Target: a maximum zone-centre phonon frequency without LO shift of 330.6 cm⁻¹ within 10.0 cm⁻¹, among 13 crystals of space group R3m that contain phosphorus. Each candidate is calculated in turn with PBEsol in VASP.

Earlier calculations give the bulk modulus of each candidate:

\begin{tabular}{lr}
\hline
candidate & bulk modulus (GPa) \\
\hline
Al3GaAs3P & 75.11 \\
Ga4SbAs2P & 65.94 \\
TlSiP & 63.47 \\
Ga3In2As2P3 & 69.52 \\
AlIn4As2P3 & 64.95 \\
GaInSbP & 58.21 \\
Al4Sb3P & 58.72 \\
Al3Ga2AsP4 & 83.21 \\
Al4P3N & 97.65 \\
Al4As2PN & 87.45 \\
Ga5Sb2As2P & 62.27 \\
Al2GaIn2P5 & 76.93 \\
AlGa2In2P5 & 76.17 \\
\hline
\end{tabular}

The search is guided by earlier results for crystals of space group R3m that contain phosphorus: where the bulk modulus is higher, the maximum zone-centre phonon frequency without LO shift is mostly higher as well. For Ga5Sb2As2P, the first candidate, maximum zone-centre phonon frequency without LO shift is 342.3 cm⁻¹. The result is too high, which points to a lower bulk modulus. The next candidate is therefore Al4Sb3P, with a bulk modulus of 58.72 GPa, and it gives 413.8 cm⁻¹. For Al4Sb3P the value went the wrong way, so bulk modulus is not the only factor. Continuing. Since the result lies above the target, GaInSbP comes next, with a lower bulk modulus of 58.21 GPa. Its value is 330.1 cm⁻¹. Match found after three runs: this crystal meets 330.6 cm⁻¹ within tolerance.